On the biaxial strain in the (110) plane required for a prescribed mean nearest-neighbour distance of Ga2TeS2 (I4_1md)

The target is a mean nearest-neighbour distance of 2.358 Å for Ga2TeS2 (I4_1md), within 0.001 Å. The corresponding biaxial strain in the (110) plane is located by a sequence of PBEsol calculations in GPAW. Runs can be performed at -0.75, 0, +0.75 and +1.5 % and at no other settings.

The search begins at +1.5 %, where the value is 2.368 Å. The current value is too high. It is known that stretching a crystal usually moves its atoms apart. The search therefore moves to +0.75 %, which yields 2.364 Å. The value moved towards the target but not far enough. Continuing in the same direction, the run at 0 % gives 2.361 Å. From a linear estimate based on the last two runs, the target lies at about −0.75 %. The next run is therefore made at −0.75 %, the nearest available setting, and gives 2.358 Å. The target, 2.358 Å, is thus reached within the tolerance after four runs.